For BiSb3Te3S3 (single layer), we want the biaxial strain in its plane that gives a mean nearest-neighbour distance of 2.8114 Å within 0.0040 Å. Calculations with PBE in GPAW settle this. We can run the calculations at 0, +1.5, +3 and +6 %, and at no other settings.

We start at 0 % and obtain 2.8533 Å. An extreme setting was used first, and the result was too high. The remaining candidates all lie on one side of it. Next is +1.5 %, with a result of 2.8357 Å.

A straight line through the last two runs reaches the target at about +3.6 %. The nearest available setting is +3 %, which gives 2.8131 Å. This meets the target of 2.8114 Å within the tolerance, so no further runs are needed. In total the search took three runs.